For TiSiO4 (Pmma), we look for the biaxial strain in the (001) plane that brings the volume per atom to 21.04 Å³, to within 0.01 Å³, using PET-OMat-S calculations in UPET 0.3.1. For this, the options are 0, +0.75, +1.5 and +2.25 %, with nothing outside that list.

The first run, at +1.5 %, gives 20.97 Å³.

So far the result is too low, and stretching a crystal usually gives it more volume. That points to +2.25 %, and the run there gives 21.04 Å³.

This result is within tolerance, and the search is done.